Matching a target Fermi velocity among crystals that contain molybdenum

The search looked for a Fermi velocity of 6.31 ×10⁵ m/s, within 0.10 ×10⁵ m/s, among 13 crystals that contain molybdenum. Each candidate was calculated in turn in GPAW 26.7.0 at the PBE level. All crystals were taken in structures that had already been relaxed with r2SCAN.

The candidates are listed below with their known mean atomic mass.

```
candidate  structure  mean atomic mass (u)
HfMoC2          R-3m                 74.62
AlRhRuMo        P4mm                 81.73
Al2WMo          C2/m                 83.44
TiNbMo2         Imm2                 83.17
HfMoSi2         Pmm2                 82.65
WMoSiC          Pmm2                 79.97
NbMo3           R-3m                 95.19
HfMoN2         P-6m2                 75.61
MoN        NiAs type                 54.98
ZrMoSiGe        Pmmm                 71.97
TaMo3           R-3m                117.20
NbMoCN          P3m1                 53.72
TiMoN2         P-6m2                 42.96
```

Among crystals that contain molybdenum, a higher mean atomic mass had mostly gone with a higher Fermi velocity in earlier results. The choice was guided by this.

For the first candidate, HfMoC2, the result was 5.05 ×10⁵ m/s.

A candidate with a higher mean atomic mass was needed because the result was too low. Al2WMo, with 83.44 u, gave 6.35 ×10⁵ m/s.

As this crystal met the target of 6.31 ×10⁵ m/s, it was taken as the result of the search.